### Strain along [001] under uniaxial stress as a control of the effective hole mass in Nb2O5 (Cmmm)

Using PBE in SIESTA, we search for the strain along [001] under uniaxial stress at which Nb2O5 (Cmmm) has an effective hole mass of 1.922 mₑ, to within 0.010 mₑ. All structures used here were relaxed beforehand with PBEsol. Calculations are available only at -1, 0, +1 and +2 %.

The first run, at 0 %, gives 2.014 mₑ.

The value is too high. One run cannot indicate the direction, so we add a second run at -1 %, which gives 1.924 mₑ.

The result meets the target of 1.922 mₑ within the tolerance, ending the search after two runs.